We want to find the strain along [010] under uniaxial stress at which ZrHfO4 (Pc) has a density of 8.25 g/cm³, give or take 0.01 g/cm³. The runs use PBEsol in Quantum ESPRESSO. You can choose from 0, +0.8, +1.6 and +2.4 %. Other settings cannot be run.

We start at 0 % and get 8.31 g/cm³. The result so far is too high. Since stretching a crystal usually lowers its density, the next run moves to +0.8 %, which gives 8.28 g/cm³. Going by a straight line through the two latest results, the target should be at roughly +1.60 %. So we take +1.6 %, the nearest available, and obtain 8.25 g/cm³. This meets the target within the tolerance. The search took three runs in total.